The share of Si replaced by Ge that gives CuPdSi4 (R-3m) a chosen density

The target is a density of 5.12 g/cm³ for CuPdSi4 (R-3m), within 0.10 g/cm³. The setting to vary is share of Si replaced by Ge. Each run uses r2SCAN+rVV10 in the unnamed plane-wave code. The settings at which a calculation may be performed are restricted to 0, 25, 50, 75 and 100 %.

The search begins at 75 %. There the value is 6.86 g/cm³.

This is too high. One run does not show which way to go. So the second run is at 50 %. It gives 6.31 g/cm³.

The direction was right. The step was too short. So 25 % is next, and it gives 5.74 g/cm³.

The result came closer to the target. The next run moves further, to 0 %. It yields 5.13 g/cm³.

The value is close enough to the target. No further runs are needed.